Finding the biaxial strain in the (001) plane that gives SiO2 (P1) a target in-plane stress

The goal is the biaxial strain in the (001) plane that brings the in-plane stress of SiO2 (P1) to 2.05 GPa, within 0.20 GPa. We calculate with PET-MAD-S 1.6 in UPET 0.3.1. For this question, the data set offers runs at -2, -1, +1 and +2 % and nowhere else.

The first run, at -2 %, gives -1.59 GPa. Because the value is too low and more stretching needs more tensile stress, the search chooses -1 % next. That run returns -0.88 GPa. A linear estimate from the last two runs puts the target near +3.1 %. We run at +2 %, the closest setting available, and obtain 2.09 GPa. This lies within the tolerance, so the search stops.

All runs mentioned above appear in the table below, from first to last.

```
strain (%)  in-plane stress (GPa)
-2                          -1.59
-1                          -0.88
2                            2.09
```